## Which of the crystals that contain thallium comes closest to the wanted density

This search runs through 9 crystals that contain thallium to find a density of 8.58 g/cm³, allowing 0.20 g/cm³. Calculations with PBE in VASP are done for one crystal at a time.

The table gives the known mean atomic mass for every candidate.

| candidate | mean atomic mass (u) |
|---|---|
| TaTl (zinc blende) | 192.7 |
| TlS2 (P4/mmm) | 89.5 |
| LaTlO2 (P4/mmm) | 93.8 |
| TlSi2 (fluorite) | 86.9 |
| Al2Tl (Pmmm) | 86.1 |
| YTl2OsC6N6 (Fm-3m) | 52.8 |
| ZrTlF3 (cubic perovskite) | 70.5 |
| YTl4 (P4mm) | 181.3 |
| RbTl2N (P6_3/mmc) | 127.1 |

Previous results for crystals that contain thallium relate the two properties. Those with a higher mean atomic mass mostly have a higher density, and this directs the choice. TaTl is calculated first and gives a density of 10.21 g/cm³. The result exceeds the target. The next candidate should have a lower mean atomic mass, and YTl4, at 181.3 u, is chosen. It yields 9.10 g/cm³. This is too high, so a crystal with a lower mean atomic mass is next: LaTlO2, with 93.8 u. It gives 8.54 g/cm³. LaTlO2 meets the target with 8.54 g/cm³.